For MgO (P6_3/mmc), the thickness of a film with (0001) faces is varied until the minimum direct gap is within 0.009 eV of 3.380 eV. All runs use PBE in FLEUR MaX-R8.1. Calculations are available only at 6.3, 8.5, 10.6 and 12.7 Å.

Run 1: 10.6 Å, result 3.429 eV. Since the result exceeds the target and one run cannot show the trend, 12.7 Å is tried next. Result: 3.386 eV. This value meets the target within the tolerance, and the search is finished after two runs.